### Finding the pressure that gives MoC (WC type) a chosen lattice parameter a

We look for the pressure at which the lattice parameter a of MoC (WC type) reaches 2.907 Å within 0.001 Å, and answer this with PBE calculations in CP2K 2026.2. Calculations are possible at 0, 2.5, 5 and 10 GPa and at no intermediate or further settings.

We start at 10 GPa and obtain 2.886 Å.

The value so far is too low. Since pressure usually shortens the lattice parameters, the next run moves to 5 GPa, which gives 2.900 Å.

A straight line through the last two runs reaches the target at about 2.5 GPa. The nearest available setting is 2.5 GPa, and it gives 2.907 Å.

The value falls within the tolerance, and the search concludes here.